Elastic constant C12 as a criterion for choosing among crystals that contain gallium

The question considered here is which of 11 crystals that contain gallium has an elastic constant C12 of 25.84 GPa, within 0.30 GPa. The elastic constant C12 is calculated for one candidate at a time with PBE+D3(BJ) in the unnamed code.

Earlier calculations provide the formation energy for every candidate. These values are given in the following table.

\begin{tabular}{lrr}
\hline
candidate & structure & formation energy (eV/atom) \\
\hline
GaSe & P6\_3mc & -0.56 \\
GaS & P6\_3mc & -0.74 \\
AlGaTe2 & P3m1 & -0.30 \\
GaInTe2 & R3m & -0.27 \\
Ga2Tl2Se3S & P3m1 & -0.32 \\
Ga3InTe2Se2 & P3m1 & -0.37 \\
GaIn3Se3S & P3m1 & -0.51 \\
Ga2SeS & P-3m1 & -0.64 \\
GaInSeS & R3m & -0.57 \\
Ga2TeSe & R3m & -0.41 \\
Ga3InS4 & P3m1 & -0.68 \\
\hline
\end{tabular}

Within crystals that contain gallium, earlier calculations show that a lower elastic constant C12 mostly accompanies a higher formation energy. Candidates are chosen with this in mind. For GaSe, the first candidate, the calculation yields 24.28 GPa. This is too low, so a crystal with a lower formation energy is taken next: GaInSeS, whose formation energy is −0.57 eV/atom. It gives 23.92 GPa. The outcome for GaInSeS departs from what the formation energy would suggest, moving away from the target. With this in mind, the search is continued. Since the value is too low, Ga2SeS is calculated next, its formation energy (−0.64 eV/atom) being lower. The result is 25.76 GPa. The search thus ends with this crystal, whose value matches the target of 25.84 GPa within the tolerance.